The aim is to find the biaxial strain in the (110) plane at which the density of TiRe2Mo (Heusler) reaches 14.61 g/cm³, to within 0.03 g/cm³. The density is calculated with SCAN in VASP. Calculations are available only at the following settings: -3, -2, -1 and 0 %.

A first calculation at -2 % gives 14.80 g/cm³.

Because stretching a crystal usually lowers its density, a value that is too high points the search towards 0 %, where the result is 14.44 g/cm³.

A linear estimate from the last two runs puts the target at about -0.9 %. The closest setting available is -1 %, and it gives 14.62 g/cm³.

That is close enough to 14.61 g/cm³, and no further runs are made. In total three runs were needed.